For Ta2NbSbO10 (Pm), the strain along [100] under uniaxial stress is varied until the minimum direct gap is 1.951 eV within 0.020 eV. All runs use PBE in VASP 6.6.1. Calculations can be run at -1, 0, +1 and +2 % only.

The search starts at 0 %, with a result of 1.802 eV. This is too low, and one run does not show which way to go. A second run at +2 % gives 1.502 eV.

A straight line through the last two runs reaches the target at about −1.0 %. The nearest available setting, −1 %, gives 1.938 eV. The result is within the tolerance, and the search stops.